At which biaxial strain in the (001) plane does the density of Nb2AlCu (Pmmm) come to 7.29 g/cm³, to within 0.01 g/cm³? Calculations with PBEsol in VASP are used to answer this. Calculations are available only at the following settings: -1, 0, +1 and +2 %.

The first run, at 0 %, gives 7.43 g/cm³. So far the result is too high. It is known that stretching a crystal usually lowers its density. The search therefore moves to +2 %, which yields 7.29 g/cm³. This value meets the target of 7.29 g/cm³ within the tolerance, which concludes the search.